Volume per atom of Ti2Si3C5 (R3m) as a function of strain along [1-100] under uniaxial stress

This section records a search for the strain along [1-100] under uniaxial stress at which the volume per atom of Ti2Si3C5 (R3m) equals 11.262 Å³ to within 0.006 Å³. All runs used SevenNet-l3i5+D3(BJ) in SevenNet. Calculations are possible at -0.8, 0, +0.8 and +1.6 % only, and at no other setting.

The first run, at 0 %, gives 11.184 Å³. The current value is too low. From physics, stretching a crystal usually gives it more volume. The next setting is therefore +0.8 %, and there the value is 11.224 Å³. The linear estimate from the last two runs is about +1.56 %. I used +1.6 %, the nearest setting available, and it gives 11.263 Å³. I accepted this value, since it lies within the tolerance, and made no further runs.